## Screening of crystals of space group R32 for a chosen band gap

Calculations with HSE06 (VASP) were run on one candidate after the other to find which of 10 crystals of space group R32 has a band gap of 6.520 eV, with a tolerance of 0.300 eV. Prior to computing the properties, each structure was relaxed with PBEsol. Below, the candidates are listed together with their mean atomic mass, which is known beforehand.

```
candidate   mean atomic mass (u)
YInO3                         50
LaRu2BiO6                     65
CdTiO3                        42
HfZnO3                        58
LaCo3B4O12                    28
ScAlO3                        24
CaHfAl2O6                     37
LaLuAl2O6                     46
LaAl2BiO6                     50
TaNb2N3                       68
```

The choice of candidates was guided by earlier results for crystals of space group R32, in which those with a higher mean atomic mass mostly show a smaller band gap.

First in line is CaHfAl2O6, yielding 5.453 eV. Since the value falls short, a candidate with a lower mean atomic mass comes next. That is LaCo3B4O12 (28 u), which gives 3.878 eV. Against the expectation from the mean atomic mass, LaCo3B4O12 moves the result away from the target, showing that other factors matter as well. Since the value falls short, a candidate with a lower mean atomic mass comes next. That is ScAlO3 (24 u), which gives 6.377 eV. This crystal is therefore the one sought, and the search ends here.